At which biaxial strain in the (0001) plane does the minimum direct gap of AlN (wurtzite) come to 5.29 eV, to within 0.04 eV? This question is addressed through r2SCAN+rVV10 calculations carried out in VASP. The runs are restricted to -2, -1, 0, +1 and +2 %, and no other settings are available.

The initial run was made at -1 % and produced 5.14 eV.

The result lies below the target. Since one run alone does not indicate the direction of change, a further calculation was performed at +1 %. It gave 4.70 eV.

On a straight-line estimate through the last two results, the target lies at about -1.7 %. The next run was therefore made at -2 %, the nearest possible setting, and gave 5.29 eV.

This lies within the tolerance of the target, and the search is concluded after three runs.